Looking among crystals that contain gold for a given elastic constant C11

Target: an elastic constant C11 of 61.3 GPa (tolerance 4.0 GPa) among 12 crystals that contain gold. I run PET-OMat-S in UPET 0.3.1 on one candidate after another. Table of volume per atom for the candidates, taken from earlier calculations:

```
candidate    structure  volume per atom (Å³)
CsKAu2          P4/mmm                 36.59
Au5Sb              R32                 19.17
ZrInFeAu          P4mm                 18.65
In2Au2Bi          P3m1                 25.83
Cs2InAuI6       P4/mmm                 43.16
Zn2CuAuGe2         R3m                 17.84
V2CuAuSe4        P-6m2                 19.41
Fe3Au       Cu3Au type                 13.40
Zn3Ni3AuPt       P-4m2                 13.35
Ni2AuSn          F-43m                 15.16
ZnNiAuPt         F-43m                 14.44
AlAu5              R32                 17.45
```

My choice follows earlier results for crystals that contain gold, in which a larger volume per atom mostly came with a lower elastic constant C11.

I start with Fe3Au: 147.2 GPa. The result is too high. Next is In2Au2Bi, with a volume per atom of 25.83 Å³, which is larger. It gives 62.1 GPa. This crystal meets the target of 61.3 GPa, and the search is over.